Target lattice parameter c for Ga3InSb4 (R3m): search over pressure

At which pressure does the lattice parameter c of Ga3InSb4 (R3m) reach 41.9675 Å, within 0.0900 Å? Calculations with PET-OMat-S in UPET answer this. Runs are possible only at 0, 2, 4 and 8 GPa.

At 4 GPa, the first calculation gives 42.7739 Å. The current value is too high. Since pressure usually shortens the lattice parameters, the next run uses 8 GPa, which gives 41.9963 Å. Result at 8 GPa: 41.9963 Å. This meets the target, and the search ends after two runs.